The question is which pressure brings the volume per atom of ZrSi2 (Cmcm) to 16.92 Å³, within 0.06 Å³. Calculations with PBE in the unnamed code answer it. The available settings are -2, -1, 0, 0.9, 2.1, 4.5, 9, 15, 22.5 and 30 GPa. No others can be run.

Run one is at 0 GPa. It gives 16.80 Å³.

The value so far is too low. It is known that pressure lowers the volume per atom. This points to -2 GPa. The run there gave 17.09 Å³.

Fitting a straight line to the last two points puts the target at about -0.83 GPa. The run at -1 GPa, the nearest option, gives 16.94 Å³.

The value falls inside the tolerance. The search took three runs in all.